For CsPbBr2Cl (P4/mmm), the biaxial strain in the (110) plane is sought at which the volume per atom comes to 37.816 Å³, with a tolerance of 0.070 Å³. Each run is an LDA calculation in VASP. Calculations are available only at -2, -1, 0, +1 and +2 %.

The search starts at 0 %, where the result is 37.090 Å³. It is known that stretching a crystal usually gives it more volume. Given a result that is too low, the search continued with +2 %, which gave 37.782 Å³. This satisfies the tolerance around the target 37.816 Å³, and the search concludes after two runs.